**Screening of crystals that contain mercury for a prescribed longitudinal speed of sound**

From 10 crystals that contain mercury, a crystal with a longitudinal speed of sound of 3.224 km/s, within 0.020 km/s, is to be found. Candidates are calculated singly with Stillinger-Weber in LAMMPS.

The table below lists the mean nearest-neighbour distance of every candidate, as obtained in earlier calculations.

```json
[
  {"candidate": "Cd3Hg3Te4Se2", "structure": "P3m1", "mean nearest-neighbour distance (Å)": 2.7141},
  {"candidate": "Zn2HgTe2S", "structure": "P3m1", "mean nearest-neighbour distance (Å)": 2.5610},
  {"candidate": "ZnCdHg2Te4", "structure": "Pmm2", "mean nearest-neighbour distance (Å)": 2.7226},
  {"candidate": "ZnHg4Se5", "structure": "R3m", "mean nearest-neighbour distance (Å)": 2.5719},
  {"candidate": "HgSe", "structure": "zinc blende", "mean nearest-neighbour distance (Å)": 2.6344},
  {"candidate": "HgCdSe2", "structure": "P6_3mc", "mean nearest-neighbour distance (Å)": 2.6234},
  {"candidate": "ZnHgSe2", "structure": "Pna2_1", "mean nearest-neighbour distance (Å)": 2.5028},
  {"candidate": "Zn4Hg5Te6S3", "structure": "P1", "mean nearest-neighbour distance (Å)": 2.5579},
  {"candidate": "Cd2HgTe3", "structure": "I-4m2", "mean nearest-neighbour distance (Å)": 2.8014},
  {"candidate": "Zn5HgTe6", "structure": "Pm", "mean nearest-neighbour distance (Å)": 2.6493}
]
```

Earlier results for crystals that contain mercury show that those with a larger mean nearest-neighbour distance mostly have a lower longitudinal speed of sound. This is used to guide the choice of candidates.

HgSe is calculated first, giving 3.050 km/s. The result is too low. ZnHg4Se5, whose mean nearest-neighbour distance is smaller at 2.5719 Å, follows and gives 3.227 km/s. This matches 3.224 km/s within the tolerance, so the search is concluded with this crystal.